**Searching bismuth-doped crystals for a chosen maximum gap near the Fermi level**

We have 15 bismuth-doped crystals and want one with a maximum gap near the Fermi level of 2.55 eV, give or take 0.10 eV. Each candidate gets its own PBEsol calculation in the unnamed plane-wave code. Each candidate's distance to the site's neighbours comes from earlier calculations and appears in the table below.

| candidate | crystal structure | defect | mean distance to neighbours (Å) |
|---|---|---|---|
| ZrSiO4 | I4_1/amd | Bi-doped, cell of 48 atoms | 2.0348 |
| ZnCdHgTe3 | P3m1 | Bi-doped, −2.4% biaxial strain in the (0001) plane, cell of 24 atoms | 3.0121 |
| In2O3 | R-3c | Bi-doped, cell of 40 atoms | 2.3255 |
| MgHfIn2O6 | P-3m1 | Bi-doped, cell of 40 atoms | 2.4121 |
| GeS2 | Fdd2 | Bi-doped, cell of 36 atoms | 2.6392 |
| SiS2 | I-42d | Bi-doped, cell of 48 atoms | 2.5877 |
| HfO2 | P4_2/nmc | Bi-doped, cell of 48 atoms | 2.1864 |
| Sn2O3 | – | Bi-doped, sheet, cell of 30 atoms | 2.3315 |
| Hf2TiSe4S2 | – | Bi-doped, sheet, cell of 27 atoms | 3.0655 |
| CsGdCdTe3 | Cmcm | Bi-doped, cell of 36 atoms | 3.0907 |
| ZrHfTi2S8 | Pm | Bi-doped, cell of 24 atoms | 2.7436 |
| SrSnS3 | Pnma | Bi-doped, cell of 40 atoms | 2.7339 |
| MgZnGe2O6 | R3 | Bi-doped, cell of 40 atoms | 2.2316 |
| Y2Si2O7 | P2_1/m | Bi-doped, cell of 44 atoms | 2.1031 |
| WMoTe4 | – | Bi-doped, sheet, cell of 36 atoms | 2.8583 |

The search draws on a trend in earlier results for bismuth-doped crystals. Those with a larger distance to the site's neighbours mostly show a smaller maximum gap near the Fermi level. First up is Bi-doped Hf2TiSe4S2, yielding 0.21 eV. Too low. We turn to Bi-doped In2O3, whose distance to the site's neighbours is smaller at 2.3255 Å, and obtain 0.94 eV. The result falls short. The next candidate, Bi-doped ZrSiO4, has a smaller distance to the site's neighbours of 2.0348 Å and yields 2.53 eV. With that, the search finds its crystal and ends.